Tuning the lattice parameter a of K2NbSbO6 (P4/mmm) by pressure

Calculations with PET-MAD-S 1.6+D3(BJ) in UPET are used to find the pressure at which K2NbSbO6 (P4/mmm) attains a lattice parameter a of 3.8866 Å, to within 0.0060 Å. Runs can be carried out at 0, 5, 10, 15 and 20 GPa, and at no other setting.

The first run, at 0 GPa, gives 3.9786 Å. It is known that pressure usually shortens the lattice parameters. As the result so far is too high, the search moves to 10 GPa, where the value is 3.9116 Å.

The last two runs, joined by a straight line, point to roughly 13.7 GPa. At 15 GPa, the closest setting that can be used, the result is 3.8841 Å. With the result inside the tolerance, the search is complete after three runs.